Finding the shear strain between [1-100] and [11-20] that gives GaS (P6_3/mmc) a chosen mean nearest-neighbour distance

In this search, the setting that changes is the shear strain between [1-100] and [11-20], and the goal is a mean nearest-neighbour distance of 2.3659 Å for GaS (P6_3/mmc), within 0.0008 Å. All runs use rVV10 in the unnamed code. Only the following settings can be computed: 0, +1.12, +2.25 and +3.38 %.

We begin at +3.38 %, which gives 2.3605 Å. The first run already used a setting at one end of the available range, and its result came out too low. That leaves only settings on one side to try, so the next run uses +1.12 %. It gives 2.3683 Å. Drawing a straight line through the two most recent results points to about +1.8 %. We take the closest setting, +2.25 %, and get 2.3643 Å. The target of 2.3659 Å falls in the gap between two neighbouring settings, +1.12 % and +2.25 %. Both results stay outside the tolerance, so no setting qualifies. The best available is +2.25 %, giving 2.3643 Å, while a straight-line estimate between the two points to about +1.8 %.

For reference, all the runs mentioned so far are collected here in the order they were made.

| strain (%) | mean nearest-neighbour distance (Å) |
|---|---|
| 3.38 | 2.3605 |
| 1.12 | 2.3683 |
| 2.25 | 2.3643 |